# Searching among crystals that contain indium for a wanted shear modulus

Our goal is a shear modulus of 9.9 GPa, within 2.0 GPa, and the candidates are 11 crystals that contain indium. Each is calculated separately with PET-MAD-S 1.6 using UPET 0.3.1. Before the search begins, it helps to recall the mean nearest-neighbour distance of each candidate, which earlier calculations have already provided. These values are given in the following table.

```
candidate	structure	mean nearest-neighbour distance (Å)
In7Sb6As	R3m	2.787
Al3InN4	Pm-3m	2.119
MgIn4HgS8	F-43m	2.544
InCuPdBi	P3m1	2.674
InN	zinc blende	2.164
AlGa4InAs2P4	Cm	2.390
Lu6ZnInC2	P4/mmm	2.543
InAg9AuBi	Amm2	2.907
AlGaIn2P4	Pm	2.412
GaIn2As3	I-4m2	2.561
NaInS2	I-42d	2.545
```

Among crystals that contain indium, a larger mean nearest-neighbour distance has mostly gone together with a lower shear modulus in earlier results, and the search uses this to decide which candidate to try.

For the first candidate, AlGa4InAs2P4, the shear modulus is found to be 42.7 GPa. Being above the target, the result points toward a larger mean nearest-neighbour distance, so we calculate NaInS2 (2.545 Å) and find 9.2 GPa. This is within the tolerance around the target of 9.9 GPa, so the crystal sought has been found.